Looking for the strain along [001] under uniaxial stress that gives CsRbICl (P4mm) the wanted mean nearest-neighbour distance

This search looks for the strain along [001] under uniaxial stress that brings the mean nearest-neighbour distance of CsRbICl (P4mm) to 3.457 Å (tolerance 0.001 Å). Calculations use PBE in VASP 6.6.1. The available settings are limited to -0.5, 0, +0.5 and +1 %, and the answer must be sought among these.

Starting point 0 %, result 3.453 Å. Below target. A second run at +1 % should show the direction. It gives 3.447 Å. The linear estimate says about -0.67 %. We ran the nearest available setting, -0.5 %, and got 3.457 Å. This falls within the tolerance of the target, and the search ends after three runs.

To keep track, the runs just described are listed here in the order they were made.

```
strain (%)  mean nearest-neighbour distance (Å)
0                                         3.453
1                                         3.447
-0.5                                      3.457
```